My goal was a density of states near the Fermi level of 0.25 states/eV per atom for WS2 (single layer), within 0.01 states/eV per atom, by adjusting the strain along a shortest lattice vector under uniaxial stress. I did the calculations in GPAW 26.7.0 at the rSCAN level. All structures had been relaxed with PBE first, and I used them as they were. Runs are possible only at 0, +1.5, +3 and +6 %.

My first run, at +3 %, gave 0.32 states/eV per atom. The value was above the target. Since a single run doesn't show the direction, I made a second one at +6 %, which gave 0.33 states/eV per atom. Wrong direction. On the other side, at +1.5 %, I got 0.28 states/eV per atom. From a linear estimate based on the last two results, the target should lie near −1.2 %. I ran the closest available setting, 0 %, and got 0.25 states/eV per atom. This is close enough to 0.25 states/eV per atom, and the search ended with that run.

Here is the full list of runs, in the order I ran them.

```
strain (%),DOS within 0.2 eV of the Fermi level (states/eV per atom)
3,0.32
6,0.33
1.5,0.28
0,0.25
```